# Tuning the density of Ga3InP4 (R3m) through the biaxial strain in the (11-20) plane

At which biaxial strain in the (11-20) plane does the density of Ga3InP4 (R3m) come to 4.252 g/cm³, within 0.007 g/cm³? This is answered with calculations using PET-OMAD-S in UPET 0.3.1. The choice is limited to 0, +0.8, +1.6 and +2.4 %, because runs were possible only at these settings.

Starting at 0 % gives a value of 4.342 g/cm³. Up to this point the value was too high. It is known that stretching a crystal usually lowers its density, so the search moved to +0.8 % and obtained 4.295 g/cm³.

From a straight line through the last two runs, the target should be reached near +1.53 %. The run at +1.6 %, the nearest available setting, gives 4.248 g/cm³. This is within the tolerance, so the search ended after three runs.